## Finding the biaxial strain in the (001) plane that gives CdCu2SnTe4 (I-42m) a chosen density

What biaxial strain in the (001) plane gives CdCu2SnTe4 (I-42m) a density of 6.05 g/cm³, within 0.01 g/cm³? PBEsol calculations in GPAW 26.7.0 provide the answer. Calculations are available only at -1.2, 0, +1.2 and +2.4 %.

A first run at −1.2 % yields 6.20 g/cm³. 0 % comes next and gives 6.15 g/cm³. It was chosen because the value so far is too high and stretching a crystal usually lowers its density.

By a straight line through the last two points the target lies at about +2.4 %. The run at +2.4 %, nearest to it, gives 6.05 g/cm³. That is close enough to 6.05 g/cm³. The search needed three runs in all.